Calculations with LDA in CP2K are used to identify which of 11 crystals that contain lead has a band gap of 1.515 eV, within 0.090 eV. The candidates are treated one at a time. The crystal structures used here had previously been relaxed with r2SCAN.

The known mean atomic masses of the candidates are listed in the table below.

| candidate | mean atomic mass (u) |
|---|---|
| CdPb4Te4S (R3m) | 148.4 |
| PbTiO3 (Amm2) | 60.6 |
| Si4Ge3Pb4C5 (Pm) | 76.2 |
| LaPb2BiO6 (R-3) | 85.8 |
| Ti2SnPb3O9 (P4mm) | 65.3 |
| NaSiPb (P6_3/mmc) | 86.1 |
| Cd5PbSe4S2 (Cm) | 95.8 |
| CdSiPb (P6_3/mmc) | 115.9 |
| Sc2ZrPbO6 (R32) | 48.4 |
| Na9Pb4 (Cmcm) | 79.7 |
| PbTiO3 (I4/m) | 60.6 |

For crystals that contain lead, earlier results indicate that the band gap is mostly smaller where the mean atomic mass is higher. The choice of the next candidate follows this.

For Na9Pb4, the first candidate, the calculated band gap is 0.000 eV. The result lies below the target. Moving to a lower mean atomic mass, the next candidate is PbTiO3 (Amm2), at 60.6 u, and it gives 1.935 eV. A straight line through the last two results puts the target at a mean atomic mass of about 64.7 u. Of those left, Ti2SnPb3O9 comes nearest (65.3 u), and it gives 1.557 eV. This crystal is therefore the one sought, and the search ends.